At which pressure does the density of PdTe2 (CdI2 type) come to 8.57 g/cm³, within 0.01 g/cm³? This question is addressed by PBEsol calculations performed with Quantum ESPRESSO 7.5. Runs are available exclusively at 0, 0.5, 1 and 2 GPa, and no intermediate settings were examined.

An initial run at 0 GPa yields 8.34 g/cm³. The present value is too low. Because pressure raises the density, the appropriate next setting is 1 GPa, and this yields 8.46 g/cm³.

A linear estimate from the two latest runs gives approximately 1.92 GPa. Running at the nearest available setting, 2 GPa, yields 8.57 g/cm³. Agreement with 8.57 g/cm³ is thus achieved within the tolerance, concluding the search after three runs.